The objective is to find, among 10 crystals of three elements, a crystal whose density is 12.600 g/cm³ within 0.400 g/cm³. Each candidate is calculated separately with PBE in CP2K 2026.2.

Known values of the mean atomic mass for the candidates are as follows.

| candidate | structure | mean atomic mass (u) |
|---|---|---|
| Si5GeC6 | P31m | 23.8 |
| Hf4CN3 | Cmmm | 96.0 |
| TaVS5 | I4mm | 56.0 |
| Zn4Se3S | Pm | 66.3 |
| TiMoGe2 | P4mm | 72.3 |
| InHgO | Cmme | 110.5 |
| ZrHfN | Cmmm | 94.6 |
| GaIr2Sn | P-6m2 | 143.2 |
| YScN2 | C2 | 40.5 |
| Sn2PbSe3 | P-3m1 | 113.6 |

Within crystals of three elements, earlier results show a higher density for most of those with a higher mean atomic mass. This serves as a guide in choosing among the candidates.

A first calculation, for Si5GeC6, gives 3.663 g/cm³.

The result lies below the target, so Sn2PbSe3 is taken next because of its higher mean atomic mass of 113.6 u. It gives 6.546 g/cm³.

Since the result falls short of the target, the next candidate should have a higher mean atomic mass. This is GaIr2Sn (143.2 u), which gives 12.766 g/cm³.

This is the crystal in question, and no further candidates are examined.